This search aimed to find the biaxial strain in the (010) plane that brings the density of Zn2PdRu (Pmm2) to 10.50 g/cm³, within 0.01 g/cm³. All runs used LDA in VASP 6.6.1. Runs were only possible at -0.5, 0, +0.5 and +1 %.

We started at +0.5 %, which gave 10.45 g/cm³.

Because stretching a crystal usually lowers its density and the last result was too low, the next setting followed directly: 0 %. Its run gave 10.51 g/cm³.

This was within the tolerance, so the search ended after two runs.

Between the runs, interpolation placed exactly 10.50 g/cm³ at about +0.083 %.